# Tuning the mean nearest-neighbour distance of HfNb7C2N6 (Pmm2) by pressure

For HfNb7C2N6 (Pmm2), we need the pressure at which its mean nearest-neighbour distance comes to 2.2026 Å within 0.0020 Å. We find it with PET-MAD-S 1.6 runs in UPET 0.3.1. We can run at 0, 5, 10 and 15 GPa only.

We start at 0 GPa and obtain 2.2146 Å. So far the result is too high. Given that pressure usually brings the atoms closer together, 10 GPa is the natural next step, and it gives 2.1901 Å.

From a straight line through the two latest results, the target should lie near 4.9 GPa. The closest setting, 5 GPa, gives 2.2016 Å. Since this falls within the tolerance, no further run is needed.